The question addressed here is which biaxial strain in the (110) plane gives LiCl (rock salt) a band gap of 8.65 eV, to within 0.03 eV. Runs are carried out with PBE0 in PySCF. Structural relaxation was carried out separately, with PBEsol, before the present calculations were run. Runs may be carried out at -2, -1, 0, +1 and +2 %, and at no other settings.

Run one is made at -1 % and gives 8.75 eV. The value is too high. With only one point there is no indication of direction, so a second run follows at +1 %, giving 8.57 eV. Fitting a straight line to the last two results puts the target at roughly +0.1 %. The closest setting that can be used is 0 %, and it gives 8.71 eV. No setting meets the tolerance. The target of 8.65 eV lies between the results for the neighbouring settings 0 % and +1 %, but neither is close enough. The nearer is 0 %, at 8.71 eV. A straight line between the two results reaches the target at about +0.4 %.